We search 12 crystals that contain oxygen for a density of 8.073 g/cm³, within 0.200 g/cm³. The calculations use vdW-DF-cx in SIESTA. One candidate is done at a time. Candidates and their known mean atomic mass:

| candidate | mean atomic mass (u) |
|---|---|
| IrO2 (rutile) | 74.74 |
| ZrTiPb2O6 (I4mm) | 64.95 |
| LaGaO3 (Imma) | 51.33 |
| Ba2Cl2O (Ibam) | 72.31 |
| KLaIrO4 (I4mm) | 62.03 |
| Sr2ZnCu2S2O2 (I4/mmm) | 51.54 |
| HfSiO4 (Pmma) | 45.10 |
| GaInO2 (Cmmm) | 54.14 |
| LaLuO3 (I4/mcm) | 72.38 |
| NaNbSe2O7 (Cmcm) | 35.08 |
| Sr2HfTiO6 (Fm-3m) | 49.76 |
| Mg2ZnCdO4 (P3m1) | 36.30 |

Earlier results for crystals that contain oxygen show a trend. Those with a higher mean atomic mass mostly have a higher density. This guides the choice.

KLaIrO4 is calculated first. It gives 7.487 g/cm³. The result is below the target. So the next pick is ZrTiPb2O6, with a higher mean atomic mass of 64.95 u. It gives 8.084 g/cm³. This is the crystal that was sought.